Search over pressure for the basal-plane phonon-limited resistivity at 300 K of CaSi2 (R-3m)

The pressure at which CaSi2 (R-3m) has a basal-plane phonon-limited resistivity at 300 K of 38.3 μΩ cm (tolerance 0.2 μΩ cm) is determined from a series of PBEsol calculations with the unnamed plane-wave code. Calculations are available only at 0, 1, 2 and 4 GPa.

The search begins at 0 GPa with a result of 40.1 μΩ cm.

The value from the first run, taken at the outermost setting, was too high. This left one side of the range open, and 1 GPa was tried next, with the result 39.1 μΩ cm.

A straight line through the last two results puts the target near 1.8 GPa. At 2 GPa, the nearest setting available, the value is 38.2 μΩ cm.

The deviation from the target 38.3 μΩ cm is within the tolerance, so the search stops here.